Calculations with MACE-MPA-0 in MACE 0.3.16 were used to find the biaxial strain in the (110) plane at which AlGaCdS4 (I-4) has a density of 3.47 g/cm³, within 0.01 g/cm³. The calculations are limited to -3, -2, -1 and 0 %.

A first calculation at 0 % yielded 3.43 g/cm³. So far the result is too low. It is known that stretching a crystal usually lowers its density. The search therefore moves to -1 %. There the value is 3.47 g/cm³. This meets the tolerance. In total, the search required two runs.